At what pressure does the band gap of BaNaTiBiO6 (F-43m) reach 0.779 eV, to within 0.030 eV? This question is addressed here by calculations with PBE in SIESTA 5.4.2. These calculations start from structures that had already been relaxed with r2SCAN. The set of settings at which calculations were possible is limited to 0, 3, 6 and 12 GPa.

The first calculation, at 12 GPa, gives 1.185 eV. A value that is too high at an extreme setting leaves only one direction open. Accordingly, 6 GPa was examined next, and it gave 0.933 eV.

Drawing a straight line through the two most recent results suggests about 2.3 GPa. The run is therefore made at 3 GPa, the nearest available setting, and yields 0.799 eV. This value meets the target of 0.779 eV within the tolerance, so no further runs are required.

The complete sequence of runs is given in the table that follows, beginning with the earliest.

| pressure (GPa) | band gap (eV) |
|---|---|
| 12 | 1.185 |
| 6 | 0.933 |
| 3 | 0.799 |